The question is at which biaxial strain in the (11-20) plane the volume per atom of ScAlCu2O4 (P-6m2) reaches 11.936 Å³, within 0.030 Å³. Calculations with MACE-MPA-0 in MACE answer it. Runs are available only at -1.5, 0, +1.5 and +3 %.

Run one is at 0 % and gives 11.713 Å³.

So far the result is too low. Because stretching a crystal usually gives it more volume, the search moved to +1.5 %. That run gave 11.929 Å³. This is within the tolerance of the target, so the search stops.